### Matching a target shear modulus within a set of crystals of two elements

Here we search among 12 crystals of two elements for a crystal with a shear modulus of 10 GPa, give or take 1 GPa. Each candidate is calculated separately with MACE-MPA-0+D3(BJ) in MACE.

For each candidate we also know the volume per atom from previous calculations. These values are collected in the following table.

| candidate | structure | volume per atom (Å³) |
|---|---|---|
| GeS2 | P4_2/nmc | 21.981 |
| AlSb | zinc blende | 28.929 |
| AlAs | wurtzite | 22.899 |
| NbN | I4_1md | 10.787 |
| Sc2Se3 | C2/m | 23.358 |
| GaTe | P6_3mc | 29.122 |
| InS | P6_3/mmc | 27.120 |
| HgSe | wurtzite | 29.722 |
| ZrSe2 | CdI2 type | 24.572 |
| InAs | zinc blende | 28.741 |
| MgSe | wurtzite | 26.095 |
| AgH | wurtzite | 10.948 |

We can let earlier results guide the search. Among crystals of two elements, those with a larger volume per atom have mostly shown a lower shear modulus.

For MgSe, the first candidate, the result is 16 GPa.

The result is too high. Following our rule, we turn to InAs, which has a larger volume per atom of 28.741 Å³, and obtain 20 GPa.

With InAs, the value went the wrong way, so the volume per atom cannot be the only thing that counts. The search goes on. Since the result is too high, the next candidate should have a larger volume per atom. GaTe, at 29.122 Å³, gives 20 GPa.

This is too high, so we next try a crystal with a larger volume per atom: HgSe, whose volume per atom is 29.722 Å³. It gives 10 GPa.

So this is the crystal we were looking for, with a result close enough to 10 GPa. The search took four runs.